### A target bulk modulus among crystals of space group P3m1

Among 13 crystals of space group P3m1, we look for a bulk modulus of 132.74 GPa, within 5.00 GPa. Calculations with PBE in the unnamed code handle one candidate at a time. The mean nearest-neighbour distance of every candidate is known from previous calculations. Here they are.

\begin{tabular}{lr}
\hline
candidate & mean nearest-neighbour distance (Å) \\
\hline
Cd3Te2Se & 2.772 \\
Zn3Te2Se & 2.577 \\
Si2Pb & 2.530 \\
Ge11Sn & 2.515 \\
ZrSnC2 & 2.201 \\
Hg3Te2Se & 2.793 \\
MgZnSe2 & 2.511 \\
Si3PbC4 & 1.924 \\
GaIn2N3 & 2.070 \\
SiGe4Sn & 2.495 \\
NbSiC2 & 1.975 \\
Ga2InSbAs2 & 2.571 \\
In3AsN2 & 2.262 \\
\hline
\end{tabular}

The choice of candidates draws on a trend seen in crystals of space group P3m1. There, a larger mean nearest-neighbour distance mostly goes with a lower bulk modulus. The first calculation is for SiGe4Sn. It yields 57.05 GPa. The result falls short. We turn to a crystal with a smaller mean nearest-neighbour distance: GaIn2N3, at 2.070 Å. Its result is 132.21 GPa. The result falls within the tolerance. This is the crystal the search set out to find.